**Picking from crystals of space group P3m1 by effective hole mass**

Which of these 11 crystals of space group P3m1 reaches an effective hole mass of 1.2 mₑ within 0.1 mₑ? Running them in turn with rSCAN in VASP 6.6.1.

Earlier calculations give the minimum direct gap of each candidate. They are listed below.

```json
[
  {"candidate": "In3As2P", "minimum direct gap (eV)": 0.300},
  {"candidate": "CaZnSe2", "minimum direct gap (eV)": 1.837},
  {"candidate": "TiSi2GeO8", "minimum direct gap (eV)": 5.103},
  {"candidate": "HgSiPN", "minimum direct gap (eV)": 0.341},
  {"candidate": "Al3As2P", "minimum direct gap (eV)": 2.701},
  {"candidate": "LaYO3", "minimum direct gap (eV)": 4.869},
  {"candidate": "Ga3As2P", "minimum direct gap (eV)": 1.248},
  {"candidate": "AlIn2N3", "minimum direct gap (eV)": 0.736},
  {"candidate": "MgZnSeS", "minimum direct gap (eV)": 2.490},
  {"candidate": "ScAl2InN4", "minimum direct gap (eV)": 2.149},
  {"candidate": "InAlN2", "minimum direct gap (eV)": 1.409}
]
```

We pick using a trend seen before in crystals of space group P3m1. Those with a larger minimum direct gap mostly have a larger effective hole mass. The trend is not assumed beyond crystals of space group P3m1.

Started with InAlN2. Got 0.5 mₑ.

Too low a result points to a larger minimum direct gap, and Al3As2P, at 2.701 eV, is calculated next, yielding 0.3 mₑ.

Result for Al3As2P went the wrong way. Minimum direct gap alone does not decide it. Continuing. Under target, so larger minimum direct gap next. Candidate TiSi2GeO8, minimum direct gap 5.103 eV. Result: 1.9 mₑ.

Too high. Next comes LaYO3, whose minimum direct gap is smaller at 4.869 eV. Its result is 1.2 mₑ.

This is the one. We stop here.